## Finding a crystal with a chosen band gap among crystals of three elements

Out of 14 crystals of three elements, the goal is one with a band gap of 3.41 eV, within 0.20 eV. Candidates are calculated one after another with HSE06 in VASP. The crystal structures were relaxed beforehand with PBEsol, not with the method used for these values.

The mean atomic mass is already known for every candidate, as listed below.

```
candidate         structure  mean atomic mass (u)
La2Se2O                Pnma                    90
RbScS2                 R-3m                    49
K2PtH4               I4/mmm                    40
Tl2ICl                 Amm2                   143
CaTiO3     cubic perovskite                    27
SnBi2Te4              I-4m2                   150
MgCd3Te4                 Pm                   109
SiSn3O8                C2/m                    43
Al3NiN                Pm-3m                    31
NaCu3O2                R-3m                    41
Nb2NiO6            P4_2/mnm                    38
CsSbO3     cubic perovskite                    61
HfSi2O6                C222                    37
Li2MgPb            P6_3/mmc                    61
```

For crystals of three elements, previous results suggest that the mean atomic mass and the band gap tend to move in opposite directions. So a candidate with a higher mean atomic mass is likely to have a smaller band gap.

For CsSbO3, the first one tried, the band gap is 0.00 eV. We are below the target, so I chose CaTiO3, which has a lower mean atomic mass (27 u). The calculation gives 3.34 eV. So this crystal is the one, found after two runs.